Using GPAW with HSE06@PBE, we search for the biaxial strain in the (0001) plane at which the band gap of WS2 (P6_3/mmc) equals 1.182 eV within 0.010 eV. The geometries come from an earlier relaxation with PBE+D3(BJ). Calculations are possible at -1.5, 0, +1.5 and +3 %, but not at any setting in between.

The first run, at 0 %, gives 1.339 eV.
The result is above the target. To find which way to go, we make a second run at -1.5 %, which gives 1.369 eV.
The value moved away from the target. Trying +1.5 %, on the other side, gives 1.323 eV.
Not far enough yet, so the next run goes further, to +3 %. The result is 1.178 eV.
As this falls within the tolerance, we stop the search, having made four runs in total.
An interpolation between the runs suggests that the value would be exactly 1.182 eV at roughly +2.96 %.